To locate the biaxial strain in the (001) plane giving a density of 7.83 g/cm³ (within 0.01 g/cm³) for CuWO4 (P-1), a series of r2SCAN calculations was run in VASP. The grid of settings comprised -1.2, 0, +1.2 and +2.4 % only.

The initial setting was 0 %, giving 7.74 g/cm³.

The value obtained so far was too low. Since stretching a crystal usually lowers its density, the next run used −1.2 %, which gave 7.83 g/cm³.

This was within the tolerance, and the search ended.